**Searching over the biaxial strain in the (001) plane for a wanted density of BaSrTi2O6 (Fm-3m)**

This search concerns BaSrTi2O6 (Fm-3m). We want its density to come to 5.56 g/cm³, within 0.02 g/cm³, by choosing the biaxial strain in the (001) plane. Each setting is calculated with PBEsol in Quantum ESPRESSO. Settings in between cannot be run. The allowed settings are -2.4, -1.2, 0, +1.2 and +2.4 %.

We begin with 0 %. This gives 5.66 g/cm³.

So far the result is too high. Since stretching a crystal usually lowers its density, we move to +1.2 %. The result is 5.57 g/cm³. The value lies within the tolerance. We stop after two runs.